# Target volume per atom: candidates from crystals of three elements

The question is which of 10 crystals of three elements has a volume per atom of 14.6 Å³, to within 0.6 Å³. The volume per atom is calculated for one candidate at a time with LDA+U in VASP.

Known values of mean atomic mass for all candidates:

| candidate | mean atomic mass (u) |
|---|---|
| BaTiO3 (cubic perovskite) | 46.6 |
| SnSO (P4/nmm) | 55.6 |
| LiTiO2 (P-3m1) | 21.7 |
| HfWO5 (I4mm) | 63.2 |
| WSnO5 (I4mm) | 54.6 |
| WSiO5 (I4mm) | 41.7 |
| YPtBi (half-Heusler) | 164.3 |
| LaPtBi (half-Heusler) | 181.0 |
| GaCuS2 (R-3m) | 49.3 |
| Mg2TeS (P-4m2) | 52.1 |

The choice is steered by earlier results for crystals of three elements, in which mean atomic mass and volume per atom mostly rise together, a higher mean atomic mass going with a larger volume per atom.

1. The calculation for WSnO5, the first candidate, gives 18.4 Å³.
2. Too high. Moving to a lower mean atomic mass, we try LiTiO2 (21.7 u), which gives 9.0 Å³.
3. The last two results, joined by a straight line, point to a mean atomic mass of about 41.3 u. Running WSiO5 (41.7 u), the nearest remaining, gives 14.6 Å³.

That is the one. Three runs in all.